The target is an elastic constant C44 of 253 GPa, with a tolerance of 9 GPa. We compute candidates from 9 elemental crystals one after the other, using optB86b-vdW in VASP 6.6.1. Earlier calculations give the volume per atom for every candidate, as the following table shows.

```
candidate	structure	volume per atom (Å³)
Au	fcc	17.490
Au	bcc	17.501
C	diamond	5.694
Na	bcc	36.490
Ge	P6_3/mmc	23.905
W	bcc	15.820
Ta	bcc	17.934
Os	hcp	14.168
Ag	bcc	17.237
```

Among elemental crystals, a larger volume per atom has mostly gone together with a lower elastic constant C44 in earlier results, and the search makes use of this. We start with C. The calculation gives 557 GPa. This is too high, so we take a crystal with a larger volume per atom next: Ta, whose volume per atom is 17.934 Å³. It gives 79 GPa. A linear estimate from the last two results places the target near a volume per atom of 13.478 Å³. We take Os, the closest remaining candidate at 14.168 Å³, and obtain 258 GPa. The result lies within the tolerance. We take this crystal as the answer and end the search.